Among 14 crystals that contain aluminium, we want one with a minimum direct gap of 3.010 eV, accepting a deviation of up to 0.200 eV. The candidates are run one by one with G0W0@PBE in VASP 6.6.1. The crystal structures were relaxed beforehand with PBEsol, a different method from the one used for these values.

For each candidate we already know the mean atomic mass, as shown below.

```
candidate    structure  mean atomic mass (u)
Al2O3              R3m                 20.39
YAl2InN4          P2/m                 39.21
ScAlInN3          I4mm                 38.13
Al4Bi2SbP         Pmm2                 84.83
AlN          rock salt                 20.49
Y2ScAlO6         P-6m2                 34.57
Al4Sb3P          P-43m                 63.02
AlGaIn2P4         P3m1                 56.28
Al4GaInP6         C222                 39.86
AlH3              R-3c                  7.50
AlAs       zinc blende                 50.95
ScAl3O6             Pm                 22.19
NbAlO4            P2/c                 30.65
ScAlO3            P3m1                 23.99
```

A useful guide comes from earlier results for crystals that contain aluminium: where the mean atomic mass is higher, the minimum direct gap is mostly smaller. The search begins with Al4Sb3P, with a minimum direct gap of 1.423 eV. Since the value is too low, we picked AlAs, which has a lower mean atomic mass of 50.95 u. The result is 2.962 eV. With this value inside the tolerance, the search is complete and this crystal is the answer.